# Screening crystals that contain indium by elastic constant C33

The question here is which of 11 crystals that contain indium has an elastic constant C33 of 160.45 GPa, within 6.00 GPa. The elastic constant C33 is calculated one candidate at a time with r2SCAN in the unnamed plane-wave code.

The table below lists the mean nearest-neighbour distance of each candidate, taken from earlier calculations.

```
candidate           mean nearest-neighbour distance (Å)
In2CuBiSe2 (I-4m2)                                 2.60
AlInO3 (R3c)                                       1.93
GaInAs2 (P-4m2)                                    2.52
In2Au (CdI2 type)                                  2.83
InAlSb2 (P3m1)                                     2.73
Ga2InAs3 (P6_3mc)                                  2.49
MgGaInO4 (R3m)                                     1.98
AlInAs2 (I-42d)                                    2.51
Ti2InNi2P (R3m)                                    2.36
AlGaInP3 (P6_3mc)                                  2.40
LuGaIn2O6 (P-6m2)                                  2.06
```

For crystals that contain indium, previous calculations suggest that a larger mean nearest-neighbour distance usually goes together with a smaller value of the elastic constant C33. The search made use of this trend.

The first calculation is for LuGaIn2O6 and gives 256.29 GPa. This is too high, so the next candidate has a larger mean nearest-neighbour distance: Ga2InAs3, with 2.49 Å. It gives 147.98 GPa. A straight line through the two latest results points to a mean nearest-neighbour distance near 2.44 Å. The remaining candidate closest to this is AlGaInP3 (2.40 Å). The calculation yields 175.58 GPa. Taking the results so far together with the rule that guided the search, the crystal we were looking for should have a mean nearest-neighbour distance between 2.40 Å and 2.49 Å. None of the remaining candidates falls in that range, so the search ends here without a match. The closest result was that of Ga2InAs3, at 147.98 GPa.